### Finding a target volume per atom among crystals that contain calcium

We look for a crystal with a volume per atom of 33.221 Å³ within 0.700 Å³ among 12 crystals that contain calcium. Each candidate gets its own PET-OMat-S calculation in UPET 0.3.1.

We start from the known mean atomic mass of all candidates:

<table>
<tr><th>candidate</th><th>mean atomic mass (u)</th></tr>
<tr><td>CaZnTe2 (P-31m)</td><td>90.16</td></tr>
<tr><td>CaY2Te3Se (Pm)</td><td>97.09</td></tr>
<tr><td>CaNbVO6 (Cm)</td><td>31.10</td></tr>
<tr><td>Ca4IBr7 (Cm)</td><td>70.55</td></tr>
<tr><td>CaY2Te2Se2 (P2/m)</td><td>90.15</td></tr>
<tr><td>CaZrPd6B (P4mm)</td><td>86.74</td></tr>
<tr><td>CaGa2Sb2 (R-3m)</td><td>84.61</td></tr>
<tr><td>CaGe2 (rutile)</td><td>61.78</td></tr>
<tr><td>KCaCO3F (P-6m2)</td><td>22.60</td></tr>
<tr><td>CaAs2C (R-3m)</td><td>50.48</td></tr>
<tr><td>Ca4GeN4 (P2_1/c)</td><td>32.11</td></tr>
<tr><td>BaCaZr2O6 (P4/mmm)</td><td>45.59</td></tr>
</table>

Among crystals that contain calcium, a higher mean atomic mass mostly goes with a larger volume per atom, according to earlier results. This guides our choice of candidates.

Ca4IBr7 comes first. Its volume per atom is 35.464 Å³.

Too high, so we turn to a lower mean atomic mass and pick CaGe2 (61.78 u). The result is 32.787 Å³.

This meets the target 33.221 Å³, so this crystal is the one we look for. The search ends after two runs.